Finding a crystal with a specified elastic constant C11 among crystals of three elements

An elastic constant C11 of 112 GPa, with a tolerance of 10 GPa, is to be found among 12 crystals of three elements. Each candidate is calculated separately with PET-OMAD-S in UPET 0.3.1.

Earlier calculations provide mean nearest-neighbour distance for all candidates, as summarised below.

```
candidate          mean nearest-neighbour distance (Å)
BaMg2Sb2 (P-3m1)                                  3.00
Li2CdIr (F-43m)                                   2.69
LuCuS2 (P3m1)                                     2.36
ScTaC2 (R-3m)                                     2.23
BaLaSi4 (P6/mmm)                                  2.70
Ca3SnS (Pm-3m)                                    2.84
HfNb2N3 (P4/mmm)                                  2.17
Zr4Bi4C (I4/mmm)                                  2.68
Nb2BAs (P6_3/mmc)                                 2.37
Y3InC (Pm-3m)                                     2.63
Zn3Al2Pt3 (R3m)                                   2.49
TaCuW2 (F-43m)                                    2.71
```

The choice was guided by a trend seen in earlier results for crystals of three elements: a larger mean nearest-neighbour distance mostly comes with a lower elastic constant C11.

The first candidate is Y3InC, for which an elastic constant C11 of 166 GPa is obtained. To bring the result down, TaCuW2 was tried, having a larger mean nearest-neighbour distance of 2.71 Å. It gives 232 GPa. The result for TaCuW2 moved away from the target, against the rule of thumb, so mean nearest-neighbour distance is evidently not all that matters. The search is continued. As the result is above the target, BaMg2Sb2 was chosen next for its larger mean nearest-neighbour distance (3.00 Å). This gives 69 GPa. A linear estimate from the last two results places the target near a mean nearest-neighbour distance of 2.92 Å. The closest remaining candidate is Ca3SnS, at 2.84 Å, which gives 105 GPa. This crystal is thus the one that was sought, found after four runs.